# Screening crystals with the zinc-blende structure by minimum direct gap

Goal of this workflow: among 15 crystals with the zinc-blende structure, find one whose minimum direct gap is within 0.20 eV of 2.24 eV. The candidates are calculated one at a time in VASP 6.6.1 at the HSE06 level. Structure relaxation was done in an earlier step, using r2SCAN. We already have the mean atomic mass of all candidates. Here it is:

| candidate | mean atomic mass (u) |
|---|---|
| ScN | 29.5 |
| BSb | 66.3 |
| GaP | 50.3 |
| YSb | 105.3 |
| SiSn | 73.4 |
| BeSe | 44.0 |
| SiC | 20.0 |
| InN | 64.4 |
| AlP | 29.0 |
| CuI | 95.2 |
| BP | 20.9 |
| InP | 72.9 |
| MgO | 20.2 |
| ZnSe | 72.2 |
| GaN | 41.9 |

The search draws on a trend seen in earlier results for crystals with the zinc-blende structure: a higher mean atomic mass mostly comes with a smaller minimum direct gap.

1. Our first calculation is for BeSe, with a result of 5.37 eV.
2. That is too high, so we move to a crystal with a higher mean atomic mass: CuI, at 95.2 u. It gives 2.64 eV.
3. Drawing a straight line through the two latest results, we expect the target near a mean atomic mass of 102.7 u. The closest remaining candidate is YSb (105.3 u), which gives 2.16 eV.

This is the crystal we were looking for, and the search ends here.